From 14 crystals that contain selenium, a crystal with a minimum direct gap of 2.27 eV, within 0.10 eV, was sought. Each candidate was calculated individually with r2SCAN in VASP 6.6.1. The geometries used here were taken from earlier relaxations with PBEsol. Known values of the mean atomic mass for all candidates were as follows.

```
candidate   structure  mean atomic mass (u)
Zn6TeSeS4        P3m1                  60.6
YAgSeO            R3m                  72.9
Mg4TeSe3         P3m1                  57.7
Rb4HfSe4        P-43m                  92.9
ZnHgSe2            P2                 106.0
CdHgSeS          P3m1                 106.0
GaCuTeSe           Cc                  85.0
Zn2SeS             Cm                  60.4
CsLiSe2      P6_3/mmc                  74.4
ZnSe              R3m                  72.2
Pb2SeSO6           Pm                  62.1
Pb2TeSe         P-4m2                 155.2
PtSn3Se2S6         C2                  75.1
Mg3Te2Se        P-3m1                  67.8
```

Candidates were selected using the trend found earlier for crystals that contain selenium: a higher mean atomic mass mostly came with a smaller minimum direct gap.

The first candidate was Pb2TeSe, for which the minimum direct gap came out as 0.94 eV. Since the value fell short of the target, the next candidate had a lower mean atomic mass. This was ZnHgSe2 (106.0 u), which gave 0.53 eV. For ZnHgSe2, the value moved away from the target in spite of the rule of thumb. Other factors besides the mean atomic mass evidently played a role, and further candidates were calculated. As the last result was too low, the search moved to a lower mean atomic mass and took Zn2SeS (60.4 u), giving 2.28 eV. This crystal met the requirement, and the search ended after three runs.